At which pressure does the band gap of RbPbI2Br (Pmmm) come to 0.193 eV, within 0.080 eV? This is determined below with LDA in FLEUR. The settings considered here are restricted to 0, 2, 4 and 8 GPa.

At 0 GPa, a value of 1.784 eV is obtained. The first calculation used the setting at one end of the range and gave a value above the target. The search was accordingly restricted to the remaining side, where 2 GPa yielded 1.383 eV. A linear estimate from the last two runs places the target near 7.9 GPa. The closest setting available is 8 GPa, and it yields 0.243 eV. The target is thus reached within the tolerance, and the search was completed after three runs.